Goal: a lattice parameter b of 3.9757 Å for Si3Ge2 (Cm), within 0.0020 Å, by choice of pressure. The runs are done with GFN1-xTB in tblite 0.8.0. Only the settings 0, 1, 2 and 3 GPa are available for runs.

Starting at 0 GPa gives 4.0216 Å. It is known that pressure usually shortens the lattice parameters. The value so far is too high, so the next run uses 1 GPa, with a result of 4.0052 Å. Fitting a straight line to the last two results puts the target near 2.8 GPa. The run at 3 GPa, the nearest setting, gives 3.9762 Å. The result lies within the tolerance, and the target of 3.9757 Å is met after three runs.